# Matching a desired effective hole mass within crystals of space group C2

Among 9 crystals of space group C2, the one with an effective hole mass of 0.756 mₑ, within 0.060 mₑ, was sought. The effective hole mass was calculated for one candidate at a time with PBE in VASP 6.6.1.

Earlier calculations have provided the band gap for each candidate. These values are given below.

```
candidate,band gap (eV)
Si2Te3S,1.234
Al2Ga3Sb5,0.325
SrAg4SnO4,1.633
Mg2SiSnAs4,0.829
Al3Ga2InSb6,0.360
Al2In2SbAs2P,0.549
Mg3ZnGe4O12,2.253
Pb4Te2SeS,0.600
TiWBi2O8,2.139
```

Among crystals of space group C2, a larger band gap has been found in earlier results to go mostly with a larger effective hole mass, and the choice of candidates was guided accordingly. First, Mg3ZnGe4O12 was calculated, yielding an effective hole mass of 2.056 mₑ. This result is too high, so a candidate with a smaller band gap was taken next: Mg2SiSnAs4, with a band gap of 0.829 eV. It gave 0.179 mₑ. By a linear estimate from the two latest results, the target corresponds to a band gap of about 1.267 eV. The closest remaining candidate, Si2Te3S at 1.234 eV, yielded 0.796 mₑ. With this, the sought crystal was found after three runs in total.